# Finding the share of Sn replaced by Ge that gives SiSn (zinc blende) a chosen mean nearest-neighbour distance

Which share of Sn replaced by Ge gives SiSn (zinc blende) a mean nearest-neighbour distance of 2.446 Å within 0.007 Å? Runs with PET-OMAD-S in UPET 0.3.1 answer this. Calculations can be run at 0, 25, 50, 75 and 100 % and at no other settings.

First run at 0 % gives 2.595 Å.

50 % is tried next, as the first run, made at the outermost setting, came out too high and left settings on one side only. Result: 2.466 Å.

Still short of the target after a step the right way. At 100 %, further on, the result is 2.397 Å.

A straight line through the last two runs reaches the target at about 64 %. The nearest available setting, 75 %, gives 2.433 Å.

No setting meets the target of 2.446 Å. The neighbouring settings 50 % and 75 % bracket it, but neither is within tolerance. Closest is 75 % with 2.433 Å. A linear interpolation reaches the target at about 65 %.